Crystals of two elements: screening by density

The question considered here is which of 9 crystals of two elements has a density of 6.015 g/cm³, within 0.200 g/cm³. The density is calculated for one candidate at a time with PBE in VASP. The following table gives the mean atomic mass of every candidate, which is available beforehand:

```
candidate  structure  mean atomic mass (u)
AuSb4           Ccce                 136.8
PtBi2           Pa-3                 204.3
LaAs       rock salt                 106.9
Si3C           P-4m2                  24.1
Zr3Au          Pm-3n                 117.7
GaAs       rock salt                  72.3
NbP        NiAs type                  61.9
CoSn3       P4_2/mnm                 103.8
LiHg3       P6_3/mmc                 152.2
```

Within crystals of two elements, earlier calculations show that a higher density mostly accompanies a higher mean atomic mass. Candidates are chosen with this in mind. For CoSn3, the first candidate, the calculation yields 7.571 g/cm³. As the result exceeds the target, the next candidate should have a lower mean atomic mass. GaAs, with 72.3 u, gives 6.120 g/cm³. This value agrees with the target of 6.015 g/cm³ within the tolerance, so this crystal is the one sought.